We search among 8 crystals with the rock-salt structure for one with a band gap of 0.50 eV within 0.10 eV, computing one candidate after the other with revPBE in FLEUR MaX-R8.1. The structures come from a prior relaxation with r2SCAN. The table below lists the known mean atomic mass of each candidate.

```
candidate  mean atomic mass (u)
MgS                       28.18
PbS                      119.63
SnS                       75.38
SrSe                      83.30
LiH                        3.97
PbTe                     167.40
BaSe                     108.15
PbSe                     143.09
```

Earlier results on crystals with the rock-salt structure guide the search. In that group, crystals whose mean atomic mass is higher mostly have a smaller band gap.

The search begins with SrSe and obtains 2.33 eV.

The result exceeds the target. Next comes PbSe, whose mean atomic mass is higher at 143.09 u, and it yields 0.44 eV.

The result satisfies the target 0.50 eV, so the search ends here. It takes two runs.